Which of 11 crystals that contain strontium has a formation energy of -2.712 eV/atom, within 0.100 eV/atom? Calculations with PBEsol in VASP 6.6.1 answer this, one candidate at a time. Previous calculations have already established the volume per atom of the candidates, and these values are listed here.

| candidate | volume per atom (Å³) |
|---|---|
| Sr4InAuN2 (Amm2) | 24.1 |
| Ba3Sr3Mn2N6 (P-6) | 20.6 |
| BaSrZr2O6 (Pmma) | 14.2 |
| Sr3HfSn2S9 (Cmmm) | 24.4 |
| SrVNiAs2 (I-4m2) | 19.0 |
| Sr3Zn6Sb3As2P (P31m) | 23.8 |
| SrPd2As2 (P4/nmm) | 19.5 |
| BaSrZr2O6 (Fm-3m) | 14.4 |
| SrC2 (I4/mmm) | 18.5 |
| Sr2PtSO6 (C2/m) | 14.0 |
| Ba3SrCa2O6 (P-62m) | 17.1 |

The candidates are chosen with a rule drawn from earlier results for crystals that contain strontium, in which those with a larger volume per atom have mostly shown a higher formation energy.

The search starts with Sr4InAuN2, and the result is -0.601 eV/atom. As the last result is too high, we move to Ba3SrCa2O6, whose volume per atom is smaller at 17.1 Å³, and obtain -2.700 eV/atom. This meets the target -2.712 eV/atom within the tolerance, and the search among the crystals concludes after two runs.